## Which of the crystals that contain silicon has the wanted minimum direct gap

We are looking for a crystal among 12 crystals that contain silicon whose minimum direct gap is 2.830 eV, give or take 0.200 eV. Each candidate is calculated separately with revPBE in GPAW. Structure relaxation was done beforehand, using PBEsol.

The following table gives the known mean atomic mass for each candidate.

| candidate | structure | mean atomic mass (u) |
|---|---|---|
| Si5GeN8 | I-4 | 23.2 |
| SiO2 | P3_121 | 20.0 |
| Si5PbN8 | I-4 | 32.8 |
| Si5GeN8 | Pm | 23.2 |
| Si2Sn | P3m1 | 58.3 |
| SiO2 | Pna2_1 | 20.0 |
| Si3Ge3N8 | C2 | 29.6 |
| MgSiP2 | Pna2_1 | 28.6 |
| Si3GeSn2 | Imm2 | 65.7 |
| SiSn3O8 | R-3 | 42.7 |
| Si6Ge5Sn | P3m1 | 54.2 |
| Si3Ge | P3m1 | 39.2 |

The choice is guided by what earlier results show for crystals that contain silicon: where the mean atomic mass is higher, the minimum direct gap is mostly smaller.

1. We start with SiO2 (Pna2_1), which gives 5.992 eV.
2. We are above the target. The next crystal, SiSn3O8, has a higher mean atomic mass (42.7 u) and gives 1.484 eV.
3. A linear estimate from the last two results points to a mean atomic mass of roughly 35.9 u. The closest candidate left is Si5PbN8, at 32.8 u, which gives 2.478 eV.
4. From a straight line through the last two results, the target should sit at a mean atomic mass of about 29.3 u. Si3Ge3N8, with 29.6 u, is the nearest remaining candidate and gives 3.130 eV.

After four runs, the search ends without a match. Going by the results so far and the rule we used to choose candidates, the crystal we want should have a mean atomic mass between 29.6 u and 32.8 u, but none of the untried candidates falls in that range. The closest result was the one for Si3Ge3N8, at 3.130 eV.